**Setting the lattice parameter a of AlAs (rock salt) through the share of As replaced by Sb**

The aim here is to find the share of As replaced by Sb at which AlAs (rock salt) has a lattice parameter a of 5.716 Å, within 0.020 Å, using r2SCAN calculations in the unnamed plane-wave code. The permitted settings are fixed at 0, 25, 50, 75 and 100 %, and no other values can be requested.

Starting at 75 % gives a value of 5.625 Å. The value is below the target. With only one point, the direction is not yet known, so the next run is at 100 %, giving 5.726 Å. With this value inside the tolerance, the workflow finishes.